### Screening crystals of space group I-42d for a target band gap

Among 13 crystals of space group I-42d, we look for one whose band gap lies within 0.090 eV of 1.330 eV. The calculations use GPAW at the TASK level, one candidate at a time. The geometries used here were obtained from an earlier relaxation with HSE06. Below, the candidates are listed together with their mean atomic mass, which is known beforehand.

| candidate | mean atomic mass (u) |
|---|---|
| AlCuSe2 | 62.1 |
| AlAgSe2 | 73.2 |
| Mg2GeO4 | 26.5 |
| AlAuTe2 | 119.8 |
| SnS2 | 60.9 |
| CdSiP2 | 50.6 |
| AlCuTe2 | 86.4 |
| CaPbP2 | 77.3 |
| GaCuS2 | 49.3 |
| GaCuTe2 | 97.1 |
| ZnSnAs2 | 83.5 |
| CdGeP2 | 61.7 |
| AlAuSe2 | 95.5 |

Among crystals of space group I-42d, a higher mean atomic mass has mostly gone with a smaller band gap in earlier results. The search uses this to decide which candidate to try.

First, CaPbP2 is calculated, giving 1.533 eV. Too high. The next choice is AlCuTe2, whose mean atomic mass of 86.4 u is higher, and it yields 2.339 eV. The rule of thumb fails for AlCuTe2, whose result lies further from the target. The mean atomic mass alone does not decide the outcome, and the search carries on. As the value exceeds the target, a crystal with a higher mean atomic mass is chosen next. This is AlAuSe2, at 95.5 u, and the result is 1.300 eV. This is the crystal the search was looking for, so it ends here.